The question is at which pressure the band gap of GaInSeS (P3m1) reaches 0.633 eV, within 0.010 eV. I answered it with PBE+D3(BJ) calculations in VASP. Only 0, 1, 2, 3 and 4 GPa are available as settings for the runs.

Starting at 0 GPa, the result is 0.588 eV. The opening run was at the limit of the settings and gave too low a value. All other settings are therefore on the same side, and 1 GPa came next. It returned 0.611 eV. The straight line through the two most recent points crosses the target at about 2.0 GPa. Running at 2 GPa, the nearest option, gives 0.662 eV. The search ends without a match. The results for 1 GPa and 2 GPa, which are adjacent settings, bracket 0.633 eV, yet both miss the tolerance. Best is 1 GPa with 0.611 eV, and interpolating linearly gives about 1.4 GPa.

All runs mentioned so far are collected below in the order they were run.

```
pressure (GPa),band gap (eV)
0,0.588
1,0.611
2,0.662
```